### Matching the band gap of CaSe (rock salt) to a target value through the thickness of a film with (001) faces

Calculations with r2SCAN in VASP 6.6.1 are used to find the thickness of a film with (001) faces at which CaSe (rock salt) has a band gap of 2.731 eV, to within 0.020 eV. Calculations are available for 5.9, 8.8, 11.8 and 14.7 Å only.

Starting at 14.7 Å, a value of 2.638 eV is obtained. Since the value at the extreme setting was already too low, the search is limited to the settings on one side. 8.8 Å is tried next and gives 2.737 eV. This is within the tolerance, and the search is ended.